Among 11 films that contain sulfur, we looked for a crystal whose ionisation energy came to 4.79 eV, to within 0.07 eV, running HSE06 in VASP for one candidate at a time. The geometries came from an earlier relaxation with r2SCAN. Here is the band gap for each candidate, as known from earlier calculations.

```
candidate,crystal structure,film,band gap (eV)
Zn2BeSe2S(11-20),P3m1,5.7 Å,3.07
NaYbS2(11-20),R-3m,5.8 Å,2.81
Pb3Se2S(001),Immm,19.2 Å,0.78
Cd2TeS(11-20),R3m,8.7 Å,2.25
ZnIn4P4S(11-20),R3m,4.1 Å,2.46
Pb4Te2SeS(010),C2/m,6.6 Å,0.40
MgPb3S4(10-10),R-3m,3.5 Å,1.03
CuAgS(010),Cmcm,6.7 Å,1.50
Zn4SeS3(11-20),P3m1,7.7 Å,3.66
RuS2(001),Pa-3,11.2 Å,1.93
CdS(10-10),wurtzite,10.7 Å,2.46
```

We relied on a trend from earlier results for films that contain sulfur: a larger band gap mostly came with a higher ionisation energy.

We picked Pb4Te2SeS(010) to start with, and it came out at 4.63 eV. Since the result was below the target, we moved to a larger band gap and took MgPb3S4(10-10) (1.03 eV), which gave 4.85 eV. That matched 4.79 eV, which made this the crystal we had been after.